On the pressure required for a given lattice parameter a in Al2Cu (I4/mcm)

Using SIESTA 5.4.2 and PBEsol, a series of runs was performed on Al2Cu (I4/mcm) to locate the pressure at which its lattice parameter a equals 5.907 Å within 0.006 Å. Only the following settings can be computed: 0, 2.5, 5 and 7.5 GPa.

The first run, at 0 GPa, gives 6.024 Å. So far the value is too high. It is known that pressure usually shortens the lattice parameters. The search therefore continues with 5 GPa, and the result is 5.942 Å. The last two runs, joined by a straight line, point to approximately 7.1 GPa. At 7.5 GPa, the closest available setting, the value is 5.906 Å. At 7.5 GPa, the result of 5.906 Å is close enough to 5.907 Å, and the search is complete.